Using Quantum ESPRESSO with PBEsol, we determined which biaxial strain in the (001) plane brings the volume per atom of LaSO (Cmce) to 18.451 Å³, allowing a deviation of 0.030 Å³. Runs are available at -2.25, -1.5, -0.75 and 0 % and at no other settings.

We began at 0 %, which yields 18.907 Å³. The value obtained so far is too high. Since stretching a crystal usually gives it more volume, the next run was made at -0.75 %, which gives 18.732 Å³. A linear estimate based on the last two points places the target near -1.95 %. We therefore ran at -2.25 %, the closest setting available, and obtained 18.387 Å³. Since the target is bracketed by the runs at -2.25 % and -0.75 %, the next calculation was made at -1.5 %, within this interval, and yields 18.560 Å³. Settings -2.25 % and -1.5 % are adjacent among those available, and the target of 18.451 Å³ lies between their results, yet neither result falls within the tolerance. The closer of the two is -2.25 %, with 18.387 Å³. A linear interpolation between the two results reaches the target at about -1.97 %.